The target is a transverse speed of sound of 1.636 km/s for CdS (wurtzite), to within 0.020 km/s. Runs with PET-OMAD-S in UPET 0.3.1 at different values of the share of S replaced by Te are used to locate it. The calculations are restricted to the following settings: 0, 25, 50, 75 and 100 %.

We begin at 100 %, which yields 1.496 km/s. Since the value from the first run is too low and that run already used the end of the range, every remaining candidate lies on one side. The next candidate, 50 %, gives 1.625 km/s. This is within the tolerance of the target, so the search ends here.